At what strain along [001] under uniaxial stress does the volume per atom of TiGa (P4/mmm) come to 15.35 Å³, within 0.01 Å³? To answer this, we carried out r2SCAN calculations with GPAW. The setting can take only the values -2.4, -1.2, 0, +1.2 and +2.4 %, and no other values were available for the calculations.

The first run, at +1.2 %, gives 15.56 Å³. Our value is too high. We know that stretching a crystal usually gives it more volume, so the next setting to try is 0 %, and it yields 15.49 Å³. Fitting a straight line to the last two points gives an estimate of about -2.4 %. The next run is at the nearest available setting, -2.4 %, and gives 15.36 Å³. This is within the tolerance of the target, and the search ends here.